Question: which thickness of a film with (110) faces brings the minimum direct gap of InSb (zinc blende) to 0.38 eV, within 0.05 eV? We use PBE+D3(BJ) calculations in GPAW to find out. The structures used here come from an earlier relaxation with PBE, which is another method. You can run the calculation at 4.7, 9.4, 14.1 and 18.8 Å, but at no other setting.

The first run is at 18.8 Å. It gives 0.26 eV.

The first run used the setting at one end of the range, and its value is too low. Only settings on one side are left. The next run uses 14.1 Å. It gives 0.41 eV.

This is within the tolerance, so the search ends.